Finding a crystal with a set transverse speed of sound among crystals of space group Cmmm

We searched 12 crystals of space group Cmmm for a transverse speed of sound of 3.07 km/s within 0.07 km/s, running PBEsol in VASP on one candidate at a time. Below is the mean atomic mass of each candidate, which was known before the search.

```
candidate  mean atomic mass (u)
Ca4ZnCdN4                 39.41
ZnPd3                     96.16
YSc2GaN4                  38.07
HfGeO4                    52.52
LuTaO4                    69.99
Li6IBrCl4                 32.52
RuWO4                     58.15
ScSbO4                    38.45
Hf4CN                    123.33
LaYRu4Si4                 74.44
ZrGe2SnO8                 40.27
SrZr2PbO6                 57.33
```

We relied on a trend seen earlier for crystals of space group Cmmm, where those with a higher mean atomic mass mostly had a lower transverse speed of sound.

For the first candidate, Hf4CN, the transverse speed of sound came out as 2.84 km/s. Too low: the next choice was ZnPd3, whose mean atomic mass was lower at 96.16 u. The result was 2.29 km/s. Against the rule, the result for ZnPd3 was further from the target. Factors other than the mean atomic mass played a part, and the search went on. Since the result was too low, we chose LuTaO4, with a lower mean atomic mass of 69.99 u. It gave 3.10 km/s. This crystal was the one sought, which ended the search.